Selecting from crystals of four elements by transverse speed of sound

The task was to identify, among 11 crystals of four elements, a crystal with a transverse speed of sound of 3.60 km/s ± 0.07 km/s. I calculated candidates one by one using MACE-MPA-0+D3(BJ) in MACE 0.3.16. Earlier calculations provide the volume per atom for all candidates. I list them here.

| candidate | volume per atom (Å³) |
|---|---|
| Ba3Hf2TiO9 (P-3m1) | 14.0 |
| LaYAl2O6 (P-3m1) | 12.6 |
| Li2TaAsO6 (R3) | 10.4 |
| Sr2HfGeO6 (Fm-3m) | 12.4 |
| BaSrZr2O6 (Fm-3m) | 14.9 |
| Zn2Sn2AsP3 (C2) | 23.2 |
| Li2SnS2O (P1) | 17.8 |
| SiGe2PbO8 (Cmmm) | 10.2 |
| Ti2SnPbO6 (P4/mmm) | 12.2 |
| Sc2TaNbO8 (Cm) | 13.9 |
| SbAsTe2Se (R3m) | 27.8 |

Earlier results for crystals of four elements link the two properties: a larger volume per atom mostly means a lower transverse speed of sound. I pick the candidate accordingly.

My first calculation was for SbAsTe2Se. It gave 1.58 km/s. To bring the value up, I picked Ba3Hf2TiO9, with a smaller volume per atom (14.0 Å³), and got 3.65 km/s. With this result inside the tolerance, I have found the crystal, after two runs.